For Si5SnN8 (Pm) we ask which share of Si replaced by Ge gives a volume per atom of 12.350 Å³ within 0.070 Å³. The answer comes from a series of PET-OMAD-S+D3(BJ) calculations carried out in UPET. Our choice is restricted to 0, 40, 60, 80 and 100 %, because these are the only settings at which a run can be done.

At 40 %, the starting point, the result is 11.733 Å³. The result falls short of the target. To see which way to go, we make a second run at 60 %, giving 12.133 Å³.

A straight line through the last two runs reaches the target at about 71 %. The nearest setting available is 80 %, and it gives 12.303 Å³. That is within the tolerance, and the search ends here.

The table below lists every run described above, in the order in which it was made.

```
share replaced (%)	volume per atom (Å³)
40	11.733
60	12.133
80	12.303
```